One by one, 14 crystals that contain silicon are calculated with PBE in SIESTA, with the goal of finding a minimum direct gap of 5.848 eV within 0.200 eV. The mean nearest-neighbour distance of every candidate is already known from earlier calculations and is collected below.

```
candidate   structure  mean nearest-neighbour distance (Å)
Zr2Si3C5          R3m                                 1.98
MgSiO3           C2/m                                 1.72
Si2SnO6            C2                                 1.68
Hf2TiSiO8       I-4m2                                 1.80
LiSiBO4           I-4                                 1.59
ZrSiO4         Pmc2_1                                 1.77
Si2Sn            C2/m                                 2.46
Sc2Ga2SiO8       C2/m                                 1.87
SiGeSn2O8         I-4                                 1.82
SiO2           P3_121                                 1.64
Na4SiCS6           C2                                 2.23
Si7Sn           P-43m                                 2.43
Si2Ge            Imma                                 2.40
Si2SnS6            C2                                 2.20
```

The choice of candidates is guided by earlier results for crystals that contain silicon, in which a larger mean nearest-neighbour distance usually came with a smaller minimum direct gap.

We begin with Si2Sn, for which the calculation gives 0.571 eV.

As the value is too low, the next candidate should have a smaller mean nearest-neighbour distance. For Si2SnO6, with 1.68 Å, the calculation gives 3.161 eV.

Since the value is too low, we move to a crystal with a smaller mean nearest-neighbour distance, namely LiSiBO4 at 1.59 Å. Its result is 6.925 eV.

From a linear estimate based on the last two results, the target should lie at a mean nearest-neighbour distance near 1.62 Å. The nearest remaining candidate, SiO2 at 1.64 Å, gives 5.920 eV.

The search thus ends with this crystal, which matches the target of 5.848 eV within the tolerance. In total it took four runs.